### Screening crystals with the zinc-blende structure for a target minimum direct gap

One candidate at a time, the minimum direct gap of 10 crystals with the zinc-blende structure is calculated with SCAN in GPAW until one lies within 0.100 eV of 4.305 eV. The following table gives the mean atomic mass of each candidate, which is already known.

```
candidate  mean atomic mass (u)
ZrC                       51.62
SiC                       20.05
AlP                       28.98
SiSn                      73.40
HfC                       95.25
SiGe                      50.36
TiC                       29.94
ZnTe                      96.49
CdS                       72.23
GaP                       50.35
```

In earlier results for crystals with the zinc-blende structure, the minimum direct gap is mostly smaller where the mean atomic mass is higher. This is used to choose the next candidate. A first calculation, for SiGe, yields a minimum direct gap of 2.114 eV. This is too low, so a crystal with a lower mean atomic mass is next: SiC, with 20.05 u. It gives 5.053 eV. From a linear estimate through the last two results, the target lies near a mean atomic mass of 27.76 u. The closest remaining candidate is AlP, at 28.98 u, which gives 3.921 eV. Here the screening comes to an end with no hit. The rule behind the search, together with the results so far, calls for a mean atomic mass between 20.05 u and 28.98 u, and the list of untried candidates holds none in that range. With 3.921 eV, the value for AlP was the closest.